## Searching films that contain titanium for a target ionisation energy

Target: an ionisation energy of 7.58 eV, within 0.10 eV, among 12 films that contain titanium. Candidates were calculated one by one with HSE06 in the unnamed code. All structures were relaxed with PBEsol before these calculations. The table gives the band gap of each candidate, taken from earlier calculations.

| candidate | crystal structure | film | band gap (eV) |
|---|---|---|---|
| Sc2TiSiO7(010) | Cm | 13.0 Å | 5.644 |
| Ti2SO3(001) | – | 9 Å, S at the surface | 3.166 |
| ZrTiO4(001) | P2/c | 7.6 Å | 4.039 |
| BaTiS4(110) | C2/c | 12.7 Å | 2.300 |
| TiO2(001) | Pnma | 18.0 Å | 4.232 |
| TiNiGe(110) | – | 8 Å, Ge at the surface | 0.432 |
| TiPtGe(110) | half-Heusler | 10.5 Å | 0.386 |
| TiSiN2O(010) | Cc | 5.8 Å | 3.145 |
| Ti2Ni2SiGe(110) | – | 8 Å, Si at the surface | 0.431 |
| HfTiO4(001) | P2/c | 10.1 Å | 3.812 |
| SrCaTi2O6(100) | I-42m | 10.8 Å | 4.159 |
| Ti2SeO3(001) | – | 9 Å, Se at the surface | 2.710 |

Earlier results for films that contain titanium suggest that the ionisation energy is mostly higher where the band gap is larger, and the search uses this as a guide. Starting with SrCaTi2O6(100), we obtain 7.28 eV. Since the value falls short, we chose TiO2(001), with a larger band gap of 4.232 eV, and obtained 7.59 eV. This meets the target of 7.58 eV, so it is the crystal in question.